For MgCN2 (R-3m), the goal is a volume per atom of 10.484 Å³, with a tolerance of 0.020 Å³. The setting to vary is the share of Mg replaced by Zn, and each run is a PBEsol calculation in the unnamed code. The available runs cover 0, 25, 50, 75 and 100 % and nothing in between.

We start at 25 % and obtain 10.758 Å³. To see which way the value moves after a first result that is too high, we add a run at 50 % and obtain 10.662 Å³. A linear estimate based on the last two runs lands at about 96 %, so the next run uses 100 %, the nearest available setting. It gives 10.482 Å³. With the target reached within the tolerance, no further runs are needed. In total the search took three runs.